## Target Fermi velocity among crystals of the NiAs type that contain tin

A crystal with a Fermi velocity of 10.56 ×10⁵ m/s, within 0.20 ×10⁵ m/s, is sought among 9 crystals of the NiAs type that contain tin. One candidate at a time is calculated with r2SCAN in the unnamed code.

For each candidate, the mean nearest-neighbour distance has been calculated before. These values are summarised in the table that follows.

```
candidate	mean nearest-neighbour distance (Å)
TiSn	2.813
IrSn	2.699
SiSn	2.828
AlSn	2.837
AuSn	2.838
NiSn	2.563
GaSn	2.906
SnPb	3.170
InSn	3.082
```

Among crystals of the NiAs type that contain tin, a larger mean nearest-neighbour distance mostly goes with a higher Fermi velocity. This is known from earlier results. We use it to choose the next candidate. For TiSn, the first candidate, the Fermi velocity is 3.29 ×10⁵ m/s. The value lies below the target. The next choice is SnPb, with a larger mean nearest-neighbour distance of 3.170 Å. It gives 10.44 ×10⁵ m/s. The crystal therefore meets the target. No further candidates were examined.